Task: find the pressure that gives BaSn2AsP (P4mm) a lattice parameter c of 6.42 Å, within 0.02 Å. The answer comes from r2SCAN calculations done in VASP 6.6.1. Only 0, 1.5, 3 and 6 GPa are possible as settings for the runs.

Starting at 1.5 GPa, the calculation gives 6.30 Å. So far the result is too low. It is known that pressure usually shortens the lattice parameters. This points to 0 GPa as the next setting, which gives 6.41 Å. This result is close enough to the target, so no further run is needed.